For ZrHfSiGe (Pm), the question is which biaxial strain in the (001) plane yields a mean nearest-neighbour distance of 2.6196 Å, within 0.0030 Å. The answer is sought through PBEsol calculations performed with Quantum ESPRESSO 7.5. Calculations are available only at the following settings: -2, -1, 0, +1 and +2 %.

A first calculation is made at 0 %, with the result 2.6009 Å. At this stage the result is too low. It is known that stretching a crystal usually moves its atoms apart. The search therefore moves to +2 %, where the value is 2.6341 Å. A straight line through the last two runs reaches the target at about +1.1 %. The nearest available setting, +1 %, gives 2.6177 Å. This lies within the tolerance, and the search ends here.